## Searching among crystals that contain calcium for a given minimum direct gap

The task is to find, among 10 crystals that contain calcium, a crystal whose minimum direct gap is 4.86 eV within 0.20 eV. Each candidate is calculated in turn with PBE, using GPAW 26.7.0 with local orbitals. It should be borne in mind that the atomic positions and cell shapes come from a prior relaxation with PBEsol. The mean atomic mass of each candidate is already known and is given in the table below.

| candidate | structure | mean atomic mass (u) |
|---|---|---|
| CaZn2As2 | P-3m1 | 64.1 |
| CaCd2As2 | P-3m1 | 82.9 |
| CaBe2As2 | P-3m1 | 41.6 |
| Ba2CaWO6 | I4/m | 59.5 |
| CaMgC2O6 | R-3 | 18.4 |
| CaCS3 | R-3c | 29.7 |
| SrCaTi2O6 | Pmm2 | 31.9 |
| CaZrHfPbO6 | I-4 | 61.3 |
| CaZnC2O6 | R-3 | 22.5 |
| CaZnCd2F8 | Immm | 40.2 |

Earlier results for crystals that contain calcium show that those with a higher mean atomic mass mostly have a smaller minimum direct gap. We use this to guide the choice.

For the first candidate, CaZn2As2, we obtain a minimum direct gap of 0.53 eV. The result is below the target. The next candidate should have a lower mean atomic mass, and CaMgC2O6, at 18.4 u, gives 5.49 eV. The straight line through the last pair of results reaches the target at a mean atomic mass of about 24.2 u. We therefore take CaZnC2O6, whose mean atomic mass is 22.5 u, and find 4.99 eV. This is the crystal we were looking for, so the search ends here.